Goal: a density of 7.99 g/cm³ (within 0.01 g/cm³) for NbMoC2 (Pmm2), reached by changing the biaxial strain in the (001) plane. Calculations were done with SCAN in VASP. Calculations could be set up at -0.5, 0, +0.5 and +1 % and at no other settings.

At 0 %, the first calculation gave 8.04 g/cm³. Because stretching a crystal usually lowers its density and the last result was too high, the next setting followed directly: +0.5 %. Its run gave 7.99 g/cm³. It lay within the tolerance, and the search stopped there.